**Hf2SiSnO8 (I-4m2): volume per atom controlled by biaxial strain in the (110) plane**

The volume per atom of Hf2SiSnO8 (I-4m2) is to be brought to 11.380 Å³, within 0.020 Å³, by varying the biaxial strain in the (110) plane. Each run is a PBEsol calculation in VASP 6.6.1. Runs are possible only at the following settings: -4.5, -3, -1.5 and 0 %.

Starting at −3 %, the result is 11.546 Å³. The result so far is too high. As stretching a crystal usually gives it more volume, the search moves to −4.5 %, which yields 11.391 Å³. With 11.391 Å³, the setting −4.5 % meets the target of 11.380 Å³.